# Pressure required for a target minimum direct gap in ScAlIn2O6 (R3)

This search looks for the pressure that gives ScAlIn2O6 (R3) a minimum direct gap of 5.2 eV, with a tolerance of 0.1 eV. All runs use HSE06 in VASP 6.6.1. The crystal structures were relaxed beforehand with PBEsol. The available settings are limited to 0, 5, 10 and 15 GPa.

At 5 GPa, the first result is 4.9 eV. The value is below the target. To find the direction, a second run is made at 0 GPa, giving 4.7 eV.

The value moved away from the target. A run at 15 GPa, in the opposite direction, gives 5.2 eV. This lies within the tolerance of the target, so the search ends.